The target is a lattice parameter a of 3.0312 Å for In2NiAg (P3m1), with a tolerance of 0.0090 Å. We vary the pressure and calculate each setting with PBEsol in VASP 6.6.1. We can run the calculation at 0, 4, 8, 12 and 16 GPa, and at no other setting.

The search begins at 16 GPa, with a result of 2.9617 Å.

The result so far is too low, and pressure usually shortens the lattice parameters. On that basis the search continues with 8 GPa, which returns 3.0333 Å.

The result lies within the tolerance, which completes the search after two runs.

If we interpolate between the runs, the setting for exactly 3.0312 Å comes out at about 8.23 GPa.